For Ga4TeSe2S (Cm), the biaxial strain in the (001) plane is sought at which the band gap equals 0.328 eV to within 0.010 eV. The calculations employ rev-vdW-DF2 and were run in VASP 6.6.1. Runs are possible at -2.4, -1.2, 0, +1.2 and +2.4 % and at no other settings.

The initial run was made at 0 % and produced 0.425 eV. As the value is too high and the direction of the dependence is not yet known, a second run followed at -2.4 %, with the result 0.325 eV. The tolerance is met, and the search is accordingly closed. If the runs are interpolated, 0.328 eV exactly is expected at approximately -2.33 %.